At which biaxial strain in the (010) plane does the mean nearest-neighbour distance of Mg2GaAgSe4 (Pmn2_1) reach 2.487 Å, within 0.001 Å? We answer this with PBEsol calculations in GPAW 26.7.0. The settings available for the runs are 0, +1.2, +2.4 and +3.6 %, and no others.

First setting: 0 %. Result: 2.480 Å. Because stretching a crystal usually moves its atoms apart and the current value is too low, the next setting to try is +1.2 %. This yields 2.487 Å. That result is close enough to the target of 2.487 Å, and we stop after two runs.